Finding the biaxial strain in the (010) plane that gives V2ZnO6 (C2/m) a chosen density

We want to know at which biaxial strain in the (010) plane the density of V2ZnO6 (C2/m) reaches 4.341 g/cm³, within 0.020 g/cm³. We answer this with PET-MAD-S 1.6 calculations in UPET. Runs are available at -3, -1.5, 0, +1.5 and +3 % and at no other settings.

The search opens with a run at 0 %, which gives 4.423 g/cm³.

The value obtained so far is too high. Since stretching a crystal usually lowers its density, the next run uses +1.5 %, which gives 4.335 g/cm³. The result is close enough to the target of 4.341 g/cm³, and no further runs are needed.